# Finding the biaxial strain in the (100) plane that gives BaSrZr2O6 (Amm2) the wanted strain normal to the plane

The task is to find out at which biaxial strain in the (100) plane the strain normal to the plane of BaSrZr2O6 (Amm2) equals −0.583 %, within 0.100 %, using calculations with PBEsol in VASP. The available settings are -2, -1, +1 and +2 %, and runs can only be done at these values.

The first run, at −2 %, gives 1.019 %. The value so far is too high. Since a crystal that is stretched in a plane usually gets thinner across it, the next run uses −1 %, and it gives 0.509 %.

A linear estimate based on the last two runs points to about +1.1 %. At +1 %, the nearest available setting, the result is −0.536 %. This falls within the tolerance, so the search is finished.